Which of 11 crystals that contain tin has a mean nearest-neighbour distance of 2.9248 Å, within 0.0300 Å? We calculate the mean nearest-neighbour distance for one candidate at a time with PBE in VASP 6.6.1. The table gives the known mean atomic mass of each candidate.

| candidate | structure | mean atomic mass (u) |
|---|---|---|
| Zn3Sn2PbAs2P4 | I2_12_12_1 | 76 |
| Ge4SnTe4S | R3m | 95 |
| Ge3SnS4 | Cmmm | 58 |
| Ba3Ti2SnO9 | Pmm2 | 51 |
| Ge2Sn3C9 | R3m | 44 |
| Si6Ge4SnPbC4 | Pm | 52 |
| MoSn2 | P6_222 | 111 |
| ZnFeNiSn | P4mm | 75 |
| Cu2PdSn | P-6m2 | 88 |
| Mg2SnPCl3 | P4/mmm | 44 |
| Sn2Pb4Sb2O13 | Imm2 | 72 |

For crystals that contain tin, earlier results show that a higher mean atomic mass mostly goes with a larger mean nearest-neighbour distance. This guides the choice. Starting with Ba3Ti2SnO9, we obtain 2.1341 Å. The value is too low. Next comes Ge4SnTe4S, whose mean atomic mass is higher, at 95 u. It gives 2.8271 Å. That is too low. So we take a crystal with a higher mean atomic mass: MoSn2, at 111 u. It gives 2.9154 Å. This is the crystal we looked for.